At which pressure does the maximum zone-centre phonon frequency without LO shift of AlSb (zinc blende) reach 318.2 cm⁻¹, within 2.0 cm⁻¹? This section answers the question with r2SCAN calculations in GPAW. Keep in mind that the settings are fixed in advance. Only 0, 1.5, 3 and 4.5 GPa can be used.

The search begins with a run at 0 GPa, which gives 314.7 cm⁻¹.

The first run was made at an extreme setting, and the result was below the target. This leaves settings on one side only. We therefore try 1.5 GPa next and obtain 323.7 cm⁻¹. Neither 0 GPa nor 1.5 GPa gives a result within the tolerance, although 318.2 cm⁻¹ lies between their results and no setting exists between them. Of the two, 0 GPa is closer, with 314.7 cm⁻¹. If we draw a straight line between the two results, it meets the target at about 0.6 GPa.